Among 8 crystals that contain potassium, one with a band gap of 3.9 eV, within 0.1 eV, is wanted. The calculations are done with PBEsol in GPAW, candidate by candidate. Before these calculations, the structures had been relaxed with another method, PBE. We already have the mean atomic mass for all candidates, as listed below.

```
candidate            mean atomic mass (u)
K3NbAg6P2S12 (I222)                  54.3
KLiZrS3 (Cmcm)                       38.9
Rb2K2SeS4 (Cmm2)                     50.7
K2Na2Pb2P3N (Fmm2)                   64.6
KBiO3 (R-3)                          59.2
KAg2PS4 (I-42m)                      51.8
K5NaSe3 (P-62m)                      50.6
KNaNb2O6 (R3)                        34.4
```

We can narrow the search with a trend seen in earlier results for crystals that contain potassium: those with a higher mean atomic mass mostly have a smaller band gap.

We begin with K5NaSe3. Its band gap comes out as 1.1 eV. The value lies below the target. We therefore choose a crystal with a lower mean atomic mass, namely KNaNb2O6 (34.4 u), which gives 3.9 eV. That is close enough to 3.9 eV, and the search among the crystals is complete.